# The pressure at which WMoO6 (Cmmm) reaches a given lattice parameter b

The question here is what pressure brings the lattice parameter b of WMoO6 (Cmmm) to 12.61 Å, within 0.02 Å. Runs with PET-OMat-S in UPET 0.3.1 are used to find it. The data set contains runs for 0, 5, 10 and 15 GPa, and for no other settings.

Starting at 0 GPa, the calculation gives 12.92 Å. The value so far is too high. Since pressure usually shortens the lattice parameters, the next run uses 10 GPa, which gives 12.66 Å. Moving further in the same direction, the run at 15 GPa gives 12.54 Å. The search stops here without a setting that fits. The neighbouring settings 10 GPa and 15 GPa give results on both sides of 12.61 Å, but both are outside the tolerance. The closer of the two is 10 GPa, with 12.66 Å. A straight line between them suggests about 12.1 GPa as the point where the target would be met.